This section searches 11 crystals of space group C2/m for a density of 9.6 g/cm³, within 0.3 g/cm³. Calculations are done individually with UPET, using PET-MAD-S 1.6.

The table below gives the mean atomic mass for each candidate.

| candidate | mean atomic mass (u) |
|---|---|
| Pb2BiSbS6 | 93.75 |
| Ti5MoN6 | 34.94 |
| Cd5HgTe6 | 127.35 |
| Hf3C2N | 95.58 |
| AlWS4 | 56.51 |
| TaWSi4 | 79.52 |
| Ti3SiSe8 | 66.95 |
| Ta2WC3 | 96.96 |
| MgCd2C3N6 | 30.77 |
| AlCdIr4B4 | 95.15 |
| Hf3As4 | 119.31 |

The selection uses a trend from earlier results for crystals of space group C2/m: where the mean atomic mass is higher, the density is mostly higher. AlWS4 is calculated first and gives 5.0 g/cm³. Too low. Moving to a higher mean atomic mass, the next run is AlCdIr4B4 (mean atomic mass 95.15 u), with a result of 13.3 g/cm³. A straight line through the last two results puts the target at a mean atomic mass of about 77.92 u. Of the remaining candidates, TaWSi4 comes nearest (79.52 u), and it gives 9.6 g/cm³. This meets the target of 9.6 g/cm³, so the search ends with this crystal after three runs.